The task is to find, among 9 films that contain boron, a crystal with a minimum direct gap of 1.421 eV, within 0.040 eV. Candidates are calculated one at a time with PBE in VASP.

For each candidate, the mean nearest-neighbour distance from previous calculations is given in the table below.

| candidate | crystal structure | film | mean nearest-neighbour distance (Å) |
|---|---|---|---|
| AlB2P3(11-20) | P3m1 | 8.5 Å | 2.01 |
| AlB2AsP2(11-20) | P3m1 | 8.7 Å | 2.04 |
| InBBiAs(11-20) | R3m | 8.3 Å | 2.28 |
| B3AsP2(110) | – | 10 Å, As at the surface | 1.94 |
| Al2BN3(100) | Cmc2_1 | 4.5 Å | 1.69 |
| BP(110) | zinc blende | 20.9 Å | 1.95 |
| AlB2N3(100) | Imm2 | 4.1 Å | 1.55 |
| B2AsN(010) | Cm | 8.4 Å | 1.62 |
| Al5B5P2N8(11-20) | – | 7 Å, P at the surface | 1.65 |

As a guide, earlier data on films that contain boron show that the minimum direct gap is mostly smaller for those whose mean nearest-neighbour distance is larger.

1. The calculation for InBBiAs(11-20), chosen first, gives a minimum direct gap of 0.516 eV.
2. With the result too low, the search turns to a smaller mean nearest-neighbour distance. B3AsP2(110), with 1.94 Å, gives 1.682 eV.
3. Linear estimation from the last two results places the target near a mean nearest-neighbour distance of 2.02 Å. The closest remaining candidate is AlB2P3(11-20), at 2.01 Å, which gives 0.816 eV.
4. Drawing a straight line through the two latest results gives a mean nearest-neighbour distance of roughly 1.96 Å. Among the candidates left, BP(110) (1.95 Å) is closest and gives 1.433 eV.

The search ends here, since this crystal meets the target within the tolerance.